I am looking for a crystal among 10 crystals that contain hafnium whose formation energy is −1.93 eV/atom, give or take 0.06 eV/atom. Each candidate is calculated separately with PBE in CP2K.

For each candidate, the mean nearest-neighbour distance is known from earlier calculations:

```
candidate,structure,mean nearest-neighbour distance (Å)
Hf3Mo3C2N4,P3m1,2.226
ZrHfS4,I4_1/a,2.490
Hf2TaNbSi4,Pmmm,2.653
Hf2AlRu3,P-3m1,2.681
HfAlNi,P-62m,2.566
Hf3NbC4,R-3m,2.283
Hf3Ge4Sn,P-43m,2.664
HfPtSi,half-Heusler,2.637
HfSn3O8,C2/m,2.091
HfMoO5,Pm,1.890
```

I picked the candidate using earlier results for crystals that contain hafnium, where the formation energy is mostly higher when the mean nearest-neighbour distance is larger.

1. I began with Hf3Mo3C2N4. Its formation energy comes out as −0.72 eV/atom.
2. That is too high, so the next candidate should have a smaller mean nearest-neighbour distance. I chose HfMoO5, whose mean nearest-neighbour distance is 1.890 Å. It gives −2.48 eV/atom.
3. The value lies below the target, which points to a larger mean nearest-neighbour distance. The next candidate is HfSn3O8, with 2.091 Å, and it yields −1.96 eV/atom.

That matches the target of −1.93 eV/atom, and the search ends after three runs.